### Searching crystals that contain lanthanum for a given elastic constant C44

The question is which of 11 crystals that contain lanthanum has an elastic constant C44 of 77 GPa, within 2 GPa. The elastic constant C44 is calculated with r2SCAN in the unnamed plane-wave code, for one candidate at a time. The table below lists the formation energy of each candidate. These values come from earlier calculations.

| candidate | structure | formation energy (eV/atom) |
|---|---|---|
| KLaSn2O6 | Fm-3m | -2.284 |
| KLaHf2O6 | Fm-3m | -3.450 |
| LaMg2Ge2 | P-3m1 | -0.573 |
| LaMgBN | P4/nmm | -0.772 |
| La3YN | Pm-3m | -0.563 |
| LaAlGe | I4_1md | -0.806 |
| LaCu2 | P6/mmm | -0.200 |
| KLaZr2O6 | P4/mmm | -3.483 |
| LaGa3Rh | I4mm | -0.772 |
| LaYGa2O6 | P4/mmm | -2.837 |
| LaPt2 | cubic Laves | -1.162 |

Earlier work on crystals that contain lanthanum gives a rule. A higher formation energy mostly means a lower elastic constant C44. The search follows this rule.

LaAlGe is the first candidate. Its elastic constant C44 is 59 GPa. The result is too low. The next candidate is LaPt2, with a lower formation energy of -1.162 eV/atom. It gives 76 GPa. The value is close enough to 77 GPa. This crystal is therefore the answer.